The target is a refractive index of 2.15, with a tolerance of 0.05. There are 9 crystals of two elements to choose from. Each refractive index comes from a PBE+D3(BJ) calculation in Quantum ESPRESSO. Before these calculations, all structures had been relaxed with PBEsol.

The following values of the band gap were calculated earlier. There is one per candidate.

| candidate | band gap (eV) |
|---|---|
| NaBr (rock salt) | 4.234 |
| MgF2 (rutile) | 7.108 |
| BeTe (zinc blende) | 1.910 |
| ZnS (zinc blende) | 2.215 |
| Cs2O (R-3m) | 0.999 |
| AlN (wurtzite) | 4.165 |
| NaCl (rock salt) | 5.197 |
| GaN (wurtzite) | 1.981 |
| BP (zinc blende) | 1.234 |

The choice of candidate relies on earlier results for crystals of two elements. In those results, the refractive index is mostly lower where the band gap is larger.

Candidate one is MgF2. Its calculated refractive index is 1.42. The value is too low. The next crystal, NaBr, has a smaller band gap of 4.234 eV. The result is 1.71. The last result is too low. A smaller band gap should help, so ZnS (2.215 eV) is calculated. It gives 2.43. The value is too high. The next crystal, AlN, has a larger band gap of 4.165 eV. The result is 2.13. This matches the target of 2.15 within the tolerance. The search ends with this crystal.